This search looks for a transverse speed of sound of 2.306 km/s, within 0.080 km/s, among 13 crystals of space group Imm2. Each candidate is calculated in turn, using MACE-MPA-0 in MACE 0.3.16. For each candidate, the volume per atom is known from earlier calculations. The table shows these values.

```
candidate,volume per atom (Å³)
ZrTiNbN3,10.992
MnCrS2,16.128
Ta2AlRhO8,11.114
Hf2Ti2NbC5,11.439
Ga5As3P2,22.456
FeNiPt,13.080
Al3B2Sb4As,23.718
Al2In3P5,24.083
GaIn2Tl2Sb5,35.502
In3AsP2,27.568
Mg2Hg3Te5,36.106
SrGe6N8,14.126
Ta2NbN3,11.354
```

The search relies on a rule for crystals of space group Imm2. From earlier results, those with a larger volume per atom mostly show a lower transverse speed of sound.

First candidate: Ga5As3P2. Result: 2.941 km/s.

This is too high. So a crystal with a larger volume per atom is next: In3AsP2, with 27.568 Å³. It gives 2.326 km/s.

With 2.326 km/s, In3AsP2 meets the target of 2.306 km/s. The search used two runs.